Of 10 crystals of space group P-31m, one was sought with a mean nearest-neighbour distance of 1.93 Å, within 0.04 Å. The mean nearest-neighbour distance was calculated candidate by candidate, using PET-MAD-S 1.6 in UPET. Known beforehand, the mean atomic mass of each candidate is listed below.

```json
[
  {"candidate": "SrRu2O6", "mean atomic mass (u)": 43},
  {"candidate": "Ta2N", "mean atomic mass (u)": 125},
  {"candidate": "Zr10AlGaSn6", "mean atomic mass (u)": 96},
  {"candidate": "NbMoN2", "mean atomic mass (u)": 54},
  {"candidate": "SrAs2O6", "mean atomic mass (u)": 37},
  {"candidate": "PbAs2O6", "mean atomic mass (u)": 50},
  {"candidate": "SrSb2O6", "mean atomic mass (u)": 47},
  {"candidate": "SrBi2O6", "mean atomic mass (u)": 67},
  {"candidate": "PdAs2O6", "mean atomic mass (u)": 39},
  {"candidate": "Zr10ZnCdPb6", "mean atomic mass (u)": 130}
]
```

Previous results for crystals of space group P-31m had shown that the mean nearest-neighbour distance was mostly larger where the mean atomic mass was higher. This was used to pick candidates.

A first calculation on Zr10AlGaSn6 gave a mean nearest-neighbour distance of 2.87 Å.

The last result was above the target. Next was SrAs2O6, chosen for its lower mean atomic mass of 37 u, and it gave 1.92 Å.

The value fell within the tolerance, so the search ended with this crystal.